The following question is considered: at which isotropic strain is a volume per atom of 12.2 Å³ obtained for ZnO (wurtzite), within 0.1 Å³? It is answered by calculations with LDA in the unnamed plane-wave code. The settings open to calculation are restricted to 0, +0.6, +1.2, +1.8, +2.4 and +3 %.

The first run, at 0 %, gives 11.3 Å³. The value obtained so far is too low. Since a stretched lattice has more volume per atom, the next run is made at +1.8 %, which gives 11.9 Å³. A further step in the same direction is needed, and the run at +2.4 % gives 12.2 Å³. This is within the tolerance, and the search ends.